The band gap of Ga3In2As3P2 (Imm2) should come to 0.38 eV, within 0.01 eV. The question is which strain along [001] under uniaxial stress achieves this. Runs with PBEsol in Quantum ESPRESSO 7.5 are used to find out. Settings are fixed in advance. They are -4.5, -3, -1.5 and 0 %, and runs are possible at these only.

At 0 %, the first calculation gives 0.26 eV. No setting lies past the one used first. That first value was too low. The search can therefore move in one direction only. It moves to -1.5 %, which gives 0.32 eV. A linear estimate from the last two runs points to about -3.0 %. The closest setting that can be used is -3 %. The result there is 0.36 eV. The last step went the right way. It did not go far enough. The next run is at -4.5 %. It gives 0.38 eV. The result meets the target of 0.38 eV within the tolerance. The search stops after four runs.